This entry seeks a crystal with a Debye temperature of 374.1 K, within 20.0 K, among 13 crystals of space group R-3m. Each candidate is calculated in turn with MACE-MPA-0, using MACE 0.3.16. The mean atomic mass of each candidate is already known and is listed below.

| candidate | mean atomic mass (u) |
|---|---|
| ZnCoTe2 | 94.88 |
| CuRu | 82.31 |
| AlGa2In2N5 | 46.61 |
| HfGeO4 | 52.52 |
| Cr4MoN5 | 37.40 |
| Li2NbFe3O8 | 28.74 |
| Zn12WMo | 76.02 |
| Zr2V3N5 | 40.53 |
| TiTaSi2 | 71.25 |
| CsCrS2 | 62.26 |
| Hf2Nb2MoC5 | 69.88 |
| SrMgTe2 | 91.78 |
| Ge5SnN8 | 42.42 |

The choice is guided by earlier results for crystals of space group R-3m, in which a higher mean atomic mass is mostly accompanied by a lower Debye temperature.

1. The first calculation, for AlGa2In2N5, yields 578.4 K.
2. The value lies above the target, so TiTaSi2, whose mean atomic mass of 71.25 u is higher, is calculated next, giving 420.8 K.
3. The straight line through the two most recent results meets the target at a mean atomic mass of about 78.55 u. Nearest of the rest is Zn12WMo, at 76.02 u, with a result of 371.9 K.

The result falls within the tolerance of the target, so this is the crystal being sought.